Target: a maximum zone-centre phonon frequency without LO shift of 367 cm⁻¹, within 20 cm⁻¹. Candidates: 8 crystals that contain aluminium. Each is calculated in turn with LDA in ABINIT. The table lists the bulk modulus of each candidate, taken from earlier calculations.

\begin{tabular}{lrr}
\hline
candidate & structure & bulk modulus (GPa) \\
\hline
Al2InAsP2 & I-4m2 & 78.56 \\
Al3SbAs2 & I-4m2 & 67.75 \\
Al2GaAsP2 & I-4m2 & 84.55 \\
Al3As2P & I-4m2 & 79.72 \\
NbAlO4 & Cmmm & 238.25 \\
ScAl2N3 & I-4m2 & 188.07 \\
Al2SbAs & P-4m2 & 64.38 \\
Al2BAsP2 & I-4m2 & 101.07 \\
\hline
\end{tabular}

In earlier results for crystals that contain aluminium, bulk modulus and maximum zone-centre phonon frequency without LO shift mostly rise together. A candidate with a higher bulk modulus is therefore expected to have a higher maximum zone-centre phonon frequency without LO shift. First: Al2GaAsP2. Result: 444 cm⁻¹. That is too high, so the next candidate has a lower bulk modulus: Al2SbAs, at 64.38 GPa. It gives 361 cm⁻¹. The result lies within the tolerance, so this is the crystal being sought.